Search among 14 crystals that contain zinc for a Debye temperature of 157.4 K, within 20.0 K. Each candidate is calculated separately with MACE-MPA-0+D3(BJ), using MACE. Previous calculations provide the volume per atom of all candidates. They are collected in the following table.

| candidate | volume per atom (Å³) |
|---|---|
| Zn3CdO4 (Amm2) | 13.819 |
| CsZnCl3 (cubic perovskite) | 24.918 |
| Sc2ZnO4 (spinel) | 12.010 |
| MgZnCdTe3 (P3m1) | 32.246 |
| Zn2AlGa3O8 (R-3m) | 10.354 |
| Zn4SiGeO8 (I-4) | 11.989 |
| Zn3Cd5S8 (Cm) | 22.904 |
| Mg2Zn2SiSnO8 (Imm2) | 10.762 |
| MgZn4O5 (C2/m) | 9.839 |
| Zn2Cd2TeSe3 (R3m) | 27.152 |
| Zn5Hg3O8 (Pm) | 14.067 |
| Zn2Cd2GePbO8 (Pmm2) | 12.878 |
| Mg3Zn2CdO6 (Cm) | 12.634 |
| ZnHgSe2 (P6_3mc) | 25.968 |

For crystals that contain zinc, earlier results indicate that the Debye temperature is mostly lower where the volume per atom is larger. The choice of candidates follows this trend.

The search begins with Mg2Zn2SiSnO8, which gives 538.0 K. The value is above the target. The next candidate, MgZnCdTe3, has a larger volume per atom of 32.246 Å³ and yields 172.7 K. The result is within the tolerance, so this is the crystal that was looked for.